Tuning the basal-plane Drude plasma energy of ScTe (NiAs type) by strain along [0001] under uniaxial stress

The question here concerns ScTe (NiAs type): for what strain along [0001] under uniaxial stress is its basal-plane Drude plasma energy equal to 2.893 eV, within 0.010 eV? I address it with PBEsol, as implemented in Quantum ESPRESSO. Calculations are available only at the following settings: -2.4, -1.2, 0, +1.2 and +2.4 %.

At 0 %, the starting point, the result is 2.985 eV. Being above the target, this result calls for a second run to establish the direction. At +1.2 % I obtain 3.043 eV. Drawing a straight line through the two most recent points, I expect the target at about -1.9 %. The nearest setting I can use is -2.4 %, giving 2.818 eV. The straight line through the previous two results meets the target near -1.2 %. I chose -1.2 % as the closest setting and obtained 2.897 eV. This lies within the tolerance of the target, so I end the search here, after four runs.